**The band gap of crystals that contain calcium: a search for a set value**

Here we have 11 crystals that contain calcium. We want one whose band gap is 5.12 eV, give or take 0.10 eV. The runs use HSE06@PBE in GPAW, one candidate at a time. The structures used here come from an earlier relaxation with PBE+D3(BJ).

The table gives the known mean atomic mass of each candidate.

```
candidate,mean atomic mass (u)
CaHBr (P4/nmm),40
CaCdI4 (P2/m),110
Ca2BrCl3 (P3m1),44
Rb2CaH2Cl2 (P4/mmm),41
CaGeF4 (P4/nmm),31
Ca4PI5 (I4/mmm),83
CaCdBr4 (P2/m),79
CaZnCl4 (P2/m),41
CaCl2 (R-3m),37
CaCdCl4 (C2/m),49
Cs2CaH2Cl2 (P4/mmm),54
```

We choose the next candidate with a rule from earlier results. For crystals that contain calcium, the band gap is mostly smaller when the mean atomic mass is higher.

We begin with CaHBr and obtain 5.28 eV. The result is too high. A crystal with a higher mean atomic mass should help. We choose Ca2BrCl3, at 44 u, and get 6.53 eV. Against the rule of thumb, Ca2BrCl3 takes us away from the target. The mean atomic mass is not the only factor. The search continues. A crystal with a higher mean atomic mass was required, since the result was too high. For CaCdBr4, with 79 u, the calculation yielded 4.13 eV. The value is below the target. Next comes Cs2CaH2Cl2, whose mean atomic mass is lower at 54 u. The result is 4.95 eV. A linear estimate through the two most recent results gives a mean atomic mass of about 49 u. Of the candidates still available, CaCdCl4 lies nearest at 49 u, and its result is 5.10 eV. This crystal meets the target of 5.12 eV. The search ends after five runs.